### Tuning the formation energy of In3P2N (Pm) by share of In replaced by Al

The question is which share of In replaced by Al gives In3P2N (Pm) a formation energy of -0.687 eV/atom, within 0.030 eV/atom. It was answered by calculations with r2SCAN in VASP 6.6.1. Bear in mind that we can only look at 0, 33.3, 66.7, 83.3 and 100 %, since those are the settings for which runs can be done here.

The first run, at 0 %, gives -0.177 eV/atom. The first run sat at one end of the available settings and its value came out too high. That leaves only the settings on one side, so the next run uses 33.3 %, which gives -0.359 eV/atom.

A straight line through the last two runs reaches the target at about 93 %. The nearest available setting is 100 %, which gives -0.830 eV/atom. From the last two runs, a linear estimate places the target at about 80 %. At 83.3 %, the closest available setting, the result is -0.705 eV/atom. That meets the target within the tolerance, which ends the search after four runs.